Search over the strain along [001] under uniaxial stress for a target density of HfTi2 (C2/m)

For HfTi2 (C2/m), the strain along [001] under uniaxial stress giving a density of 7.943 g/cm³ (within 0.008 g/cm³) is determined by a series of r2SCAN runs in the unnamed code. No settings other than -2.4, -1.2, 0, +1.2 and +2.4 % were considered in the runs.

A first run at 0 % gives 7.984 g/cm³. The result is too high, and stretching a crystal usually lowers its density. The next setting is therefore +2.4 %, for which 7.907 g/cm³ is obtained. The target is estimated at about +1.3 % by a straight line through the last two points. A run at +1.2 %, the nearest available setting, gives 7.945 g/cm³. This is within the tolerance, and the search is ended.

The complete sequence of runs is given in the table below.

| strain (%) | density (g/cm³) |
|---|---|
| 0 | 7.984 |
| 2.4 | 7.907 |
| 1.2 | 7.945 |